**TiSn2S6 (single layer): finding the biaxial strain in its plane that gives a chosen ionisation energy**

For TiSn2S6 (single layer) I wanted the biaxial strain in its plane at which the ionisation energy reaches 6.610 eV, within 0.007 eV. I searched for it with PBE calculations in GPAW. The available settings are 0, +0.75, +1.5 and +2.25 %. No runs are possible between or beyond these values.

The search began at 0 %, with a result of 6.461 eV. The first run, made at the limit of the available settings, produced a value that was too low. All remaining candidates therefore lay on one side of it, and of these I took +1.5 %, which gave 6.566 eV. The last two runs put the target at about +2.13 % on a straight line. At +2.25 %, the nearest available setting, I got 6.611 eV. Since this lies within the tolerance, no further runs were needed. The search took three runs in total.